The goal is a density of 3.95 g/cm³, within 0.02 g/cm³, for TiSn3S8 (R-3m). The setting to adjust is the share of Sn replaced by Zr, and each run uses PBEsol in ABINIT 10.8.3. Runs can only be set up at the following settings: 0, 33.3, 66.7 and 100 %.

A first calculation at 66.7 % yields 3.80 g/cm³. This is too low, and a single run does not show which way to go, so a second run is made at 100 %. It gives 3.68 g/cm³. The last two runs, joined by a straight line, point to about 25 %. At 33.3 %, the nearest setting available, the result is 3.94 g/cm³. Since this is within the tolerance, no further runs are needed. In total the search took three runs.